### Exercise: tuning the in-plane stress of CaF2 (fluorite) through the biaxial strain in the (111) plane

Problem: at which biaxial strain in the (111) plane does the in-plane stress of CaF2 (fluorite) reach -1.7 GPa, within 0.2 GPa? We answer this with calculations using LDA in the unnamed code. Only the settings -1, -0.5, +0.5 and +1 % are available for the calculations.

At +1 %, the calculation gives 1.5 GPa. Physics helps here: more stretching needs more tensile stress. The current value is too high. So we move to +0.5 %. Its result is 0.8 GPa.

A linear estimate from the last two runs gives about -1.29 %. The nearest setting we can use is -1 %. There the value is -1.6 GPa. This lies within the tolerance, so we are done.